## A search over crystals that contain rhenium for a given volume per atom

The task is to find, among 11 crystals that contain rhenium, a crystal with a volume per atom of 17.915 Å³, within 0.200 Å³. Candidates are calculated one after another with r2SCAN+D3(BJ) in VASP.

The table below lists the candidates together with their mean atomic mass, which is already known.

```json
[
  {"candidate": "ReMoSe2S2 (P3m1)", "mean atomic mass (u)": 84.04},
  {"candidate": "TaReTe2S2 (P-6m2)", "mean atomic mass (u)": 114.41},
  {"candidate": "TiReTe2S2 (P3m1)", "mean atomic mass (u)": 92.23},
  {"candidate": "NbReTe2S2 (P-6m2)", "mean atomic mass (u)": 99.74},
  {"candidate": "ReMoTe4 (Cm)", "mean atomic mass (u)": 132.09},
  {"candidate": "TaReTe2S2 (P3m1)", "mean atomic mass (u)": 114.41},
  {"candidate": "VReTe2S2 (P-6m2)", "mean atomic mass (u)": 92.75},
  {"candidate": "ReMo3Se4S4 (Pm)", "mean atomic mass (u)": 76.52},
  {"candidate": "VReMo2S8 (Imm2)", "mean atomic mass (u)": 57.13},
  {"candidate": "NbReTe2S2 (Pmn2_1)", "mean atomic mass (u)": 99.74},
  {"candidate": "Re2Mo2Te5S3 (Pm)", "mean atomic mass (u)": 108.21}
]
```

Since earlier results for crystals that contain rhenium show that a higher mean atomic mass mostly comes with a larger volume per atom, the candidates are chosen with this in mind.

1. The first candidate is Re2Mo2Te5S3, and its volume per atom comes out as 22.868 Å³.
2. Too high. We move to a lower mean atomic mass and take VReMo2S8, whose mean atomic mass is 57.13 u. The result is 17.516 Å³.
3. The value is below the target, which points to a higher mean atomic mass. Accordingly, ReMo3Se4S4 (mean atomic mass 76.52 u) is calculated and gives 19.110 Å³.

The search is therefore concluded without a crystal that meets the target of 17.915 Å³. On the evidence collected and by the search rule, the mean atomic mass of the wanted crystal should lie between 57.13 u and 76.52 u. No candidate that has not yet been computed lies in this range. Of the crystals examined, VReMo2S8 came closest, with 17.516 Å³.